Which of 12 crystals of two elements has a density of 11.3 g/cm³, within 0.4 g/cm³? Candidates were calculated one at a time using B3LYP in VASP 6.6.1. The candidates and their known mean atomic mass were as follows.

| candidate | structure | mean atomic mass (u) |
|---|---|---|
| GaF | zinc blende | 44.4 |
| KBr | rock salt | 59.5 |
| SiF | CsCl type | 23.5 |
| PtSe | WC type | 137.0 |
| TaN | WC type | 97.5 |
| ZrB | rock salt | 51.0 |
| SiO | CsCl type | 22.0 |
| ZnS | zinc blende | 48.7 |
| KCl | rock salt | 37.3 |
| SiO | zinc blende | 22.0 |
| TlCl | CsCl type | 119.9 |
| LiCl | rock salt | 21.2 |

Previous results for crystals of two elements had shown that a higher mean atomic mass was mostly accompanied by a higher density, and the next pick was based on this.

The search started with ZnS, which gave 3.9 g/cm³.

The value was below the target. TlCl followed, with a higher mean atomic mass of 119.9 u, and yielded 6.3 g/cm³.

Too low. The next candidate, PtSe, had a higher mean atomic mass (137.0 u) and gave 11.5 g/cm³.

The requirement was met, and no further crystals were examined.